We sought the biaxial strain in the (001) plane at which the density of LuAu (CsCl type) reached 14.436 g/cm³ to within 0.030 g/cm³, using PBEsol calculations in VASP 6.6.1. Only the settings -1.5, 0, +1.5 and +3 % were accessible to the calculations.

At 0 %, the first result was 14.662 g/cm³. +3 % came next and gave 14.291 g/cm³. It was chosen because the value had been too high and stretching a crystal usually lowers its density.

From a straight line through the last two points, the target lay at about +1.8 %. The run at +1.5 %, the nearest setting, gave 14.440 g/cm³. It was within the tolerance, so the search stopped there.